# Which of the crystals that contain chromium has the degree of spin polarisation near the Fermi level we want

We're looking through 8 crystals that contain chromium for a degree of spin polarisation near the Fermi level of 17.11 %, with a tolerance of 3.00 %. The degree of spin polarisation near the Fermi level of each candidate is calculated with revPBE in SIESTA 5.4.2 as we go. Before any of these calculations, the crystal structures had been relaxed with PBE, which is another method.

Already known for each candidate is its mean atomic mass, shown below.

| candidate | structure | mean atomic mass (u) |
|---|---|---|
| HfCr2AlN4 | P2/m | 45.69 |
| ZrHfCr2N4 | P2/m | 53.72 |
| CrMoCN | R3m | 43.49 |
| Cr2FeSnC | P4/mmm | 58.11 |
| Mn3Zn2Cr3C2 | P-4m2 | 47.56 |
| Mn3Zn2Cr3C2 | P4mm | 47.56 |
| CrFeB2 | I4_1md | 32.37 |
| Ba2MnCrO6 | P4/mmm | 47.76 |

We can lean on earlier results here. For crystals that contain chromium, a higher mean atomic mass mostly comes with a higher degree of spin polarisation near the Fermi level.

The first candidate is Ba2MnCrO6, and it gives 99.94 %. The value is too high. A crystal with a lower mean atomic mass is taken next, CrFeB2 (32.37 u), and gives 14.35 %. So the search is over, since this crystal is the one being looked for.